Among 11 crystals of space group R3m that contain phosphorus, we look for one with a minimum direct gap of 1.854 eV, within 0.070 eV. Each candidate is calculated in turn, using PBE+D3 in CP2K.

The following table collects the formation energy of the candidates, as found in earlier calculations.

\begin{tabular}{lr}
\hline
candidate & formation energy (eV/atom) \\
\hline
Al2In3As4P & -0.342 \\
Ga2AsP & -0.411 \\
AlIn3SbP3 & -0.255 \\
Al5In2As5P2 & -0.437 \\
Al4Sb3P & -0.241 \\
Al3GaAs2P2 & -0.529 \\
Al5Sb4P & -0.195 \\
Al2AsP & -0.575 \\
Al5Ga2As5P2 & -0.503 \\
Al5B2As5P2 & -0.255 \\
Al4As3P & -0.539 \\
\hline
\end{tabular}

For crystals of space group R3m that contain phosphorus, previous results suggest that the minimum direct gap is mostly smaller where the formation energy is higher. The choice is guided by this. Our first choice is Al4Sb3P. Its minimum direct gap is 0.266 eV. The value is below the target, so we turn to a crystal with a lower formation energy. For Al4As3P, at -0.539 eV/atom, the result is 2.048 eV. Fitting a straight line to the last two results gives a formation energy of about -0.507 eV/atom for the target. The best match left is Al5Ga2As5P2, with -0.503 eV/atom, and it gives 1.220 eV. A linear estimate based on the last two results suggests a formation energy of about -0.531 eV/atom. We therefore calculate Al3GaAs2P2, whose formation energy of -0.529 eV/atom is the nearest remaining, and find 1.578 eV. The search ends without a match. On the results so far and the rule guiding the search, the crystal sought should have a formation energy between -0.539 eV/atom and -0.529 eV/atom, yet none of the untried candidates falls in that range. The closest result was that of Al4As3P, at 2.048 eV.